Finding the strain along [001] under uniaxial stress that gives GeO2 (rutile) a target volume per atom

Target: a volume per atom of 9.406 Å³ for GeO2 (rutile), to within 0.004 Å³, by varying the strain along [001] under uniaxial stress. Calculations were done with PBEsol in VASP. Only -1.5, -0.75, 0, +0.75 and +1.5 % can be used as settings for the runs.

A first calculation at 0 % yields 9.426 Å³. The value so far is too high. Since stretching a crystal usually gives it more volume, the next run uses -0.75 %, which gives 9.406 Å³. That falls within the tolerance, which ends the search after two runs.